SiO2 (P3_121): minimum optical phonon frequency as a function of biaxial strain in the (0001) plane

This entry seeks the biaxial strain in the (0001) plane at which SiO2 (P3_121) has a minimum optical phonon frequency of 116.19 cm⁻¹. A deviation of 1.00 cm⁻¹ is accepted. The runs use LDA in the unnamed code. Runs are available only at the following settings: 0, +1.2, +2.4 and +3.6 %.

The search starts at 0 %. The value there is 127.78 cm⁻¹.

The first setting tried was the outermost one available. The value it produced was too high. Only one direction is left open. The next run uses +2.4 % and returns 115.70 cm⁻¹.

The result matches the target of 116.19 cm⁻¹ within the tolerance. The search stops after two runs.